### The transverse speed of sound of crystals of space group P4/mmm: a search for a target value

We have 10 crystals of space group P4/mmm. We want one with a transverse speed of sound of 3.0 km/s, give or take 0.1 km/s. Each candidate is calculated in turn, using PET-OMat-S in UPET. The table below lists the mean atomic mass of each candidate. These values are already known.

```
candidate  mean atomic mass (u)
FeCoNiPt                     92
Mn4In5Ni                     85
Al2CuRu                      55
BaPd2Bi2                    154
Li5InP                       26
ScNbGa2                      69
ZrTaCN                       75
ZnAgPt2                     141
La2ZnSiO6                    47
FeNi2Pd                      70
```

We can use a trend seen in crystals of space group P4/mmm. Those with a higher mean atomic mass mostly have a lower transverse speed of sound. The first candidate is La2ZnSiO6. Its transverse speed of sound comes out at 3.5 km/s. Since the value exceeds the target, the next candidate should have a higher mean atomic mass. This is FeNi2Pd, at 70 u, which yields 3.0 km/s. This crystal is the one we were looking for.